## The pressure at which Sn4TeSeS2 (Pm) reaches a target lattice parameter c

At which pressure does the lattice parameter c of Sn4TeSeS2 (Pm) come to 11.188 Å, within 0.020 Å? Calculations with PBEsol, run in the unnamed plane-wave code, are used to find out. Runs can be carried out at 0, 1.5, 3 and 6 GPa, and nowhere in between.

At 0 GPa, the first calculation gives 11.381 Å. At this stage the result is too high. It is known that pressure usually shortens the lattice parameters, so the search moved to 1.5 GPa, which gave 11.237 Å.

The last step went the right way but not far enough, so the next run is at 3 GPa. It gives 11.126 Å. The search stops here with no setting inside the tolerance. Between the neighbouring settings 1.5 GPa and 3 GPa the result passes 11.188 Å, and a straight line through the two results reaches it at roughly 2.2 GPa. The closest actual result is that of 1.5 GPa, 11.237 Å.